Suppose we need the minimum direct gap of SnO (single layer) to be 3.54 eV, to within 0.01 eV. At which strain along the line at right angles to a shortest lattice vector under uniaxial stress does that happen? Calculations with HSE06@PBE in GPAW can tell us. One detail to keep in mind is that the crystal structures were relaxed with PBEsol before these calculations were made. Keep in mind that runs can only be done at the following settings: 0, +1, +2 and +4 %.

To begin, a run at 0 % yields 3.60 eV. Because we started at an extreme setting and the result was too high, there is only one direction left to go. Next comes +1 %, which gives 3.57 eV. A straight line through the last two runs reaches the target at about +2.0 %. The nearest available setting is +2 %, which gives 3.55 eV. Since this lies within the tolerance, no further runs are needed.